## Finding the biaxial strain in the (100) plane at which FeB (Pnma) reaches a chosen density of states near the Fermi level

This part asks at which biaxial strain in the (100) plane the density of states near the Fermi level of FeB (Pnma) comes to 0.824 states/eV per atom, with a tolerance of 0.007 states/eV per atom. To answer this, calculations were run with PBE in GPAW 26.7.0. Only a fixed set of settings is available for the runs, namely -2.4, -1.2, 0, +1.2 and +2.4 %.

Starting at 0 %, the calculated value is 0.787 states/eV per atom.

This is too low, and one run alone does not show which way to go, so a second run is made at +1.2 %. It gives 0.823 states/eV per atom.

Since this lies within the tolerance, no further runs are needed.